The question was at which pressure the mean nearest-neighbour distance of Nb2SiC (Pmmn) comes to 2.221 Å, within 0.002 Å. I answered it by calculations with PBE in VASP. Runs are possible only at the following settings: 0, 3, 6 and 12 GPa.

I began at 6 GPa, which gave 2.236 Å. It is known that pressure usually brings the atoms closer together. As the value was too high, the next run used 12 GPa, and the result was 2.221 Å. With this result the target is met within the tolerance, after two runs.